Finding a target maximum zone-centre phonon frequency without LO shift among crystals that contain sulfur

Finding which of the 13 crystals that contain sulfur has a maximum zone-centre phonon frequency without LO shift of 287.66 cm⁻¹, within 10.00 cm⁻¹, meant calculating the candidates one after the other, which I did with r2SCAN in the unnamed code.

For each candidate, the mean nearest-neighbour distance is known from earlier calculations. Here they are:

| candidate | structure | mean nearest-neighbour distance (Å) |
|---|---|---|
| ThCuAgS3 | Cmcm | 2.4944 |
| Na6S5O | P31m | 2.2644 |
| MgS | rock salt | 2.6015 |
| CuPS | Pnma | 2.1438 |
| Sn2Se3S | Fmm2 | 2.5681 |
| Pb5SeS4 | C2/m | 2.9862 |
| Na4Mg2CS2 | P4/mmm | 2.5907 |
| Cd3Hg2Se2S3 | R3m | 2.5743 |
| Cd5HgSe3S3 | P3m1 | 2.5903 |
| FeTeS | Pmn2_1 | 2.3697 |
| Cu3PS4 | Pmn2_1 | 2.1552 |
| ThS | rock salt | 2.8621 |
| Mg2Zn3SeS4 | I-4m2 | 2.3879 |

Earlier results for crystals that contain sulfur show that those with a larger mean nearest-neighbour distance mostly have a lower maximum zone-centre phonon frequency without LO shift, and I used this to guide the choice.

My first choice was CuPS, and its maximum zone-centre phonon frequency without LO shift turned out to be 476.88 cm⁻¹. To bring the value down, the next candidate needed a larger mean nearest-neighbour distance, so I took ThCuAgS3 (2.4944 Å), which gave 302.37 cm⁻¹. The last two results, joined by a straight line, point to a mean nearest-neighbour distance of about 2.5240 Å. Among the remaining crystals Sn2Se3S is closest, with 2.5681 Å, and it gave 358.74 cm⁻¹. Against expectation, the value for Sn2Se3S drifted away from the target, a sign that the mean nearest-neighbour distance is not all that matters. I went on searching. Since the result was above the target, I moved to MgS, with a larger mean nearest-neighbour distance of 2.6015 Å, and got 237.12 cm⁻¹. The value fell short, so I went on to Cd3Hg2Se2S3, whose mean nearest-neighbour distance of 2.5743 Å is smaller. It came out at 284.40 cm⁻¹. This is therefore the crystal the search was meant to find, reached after five runs.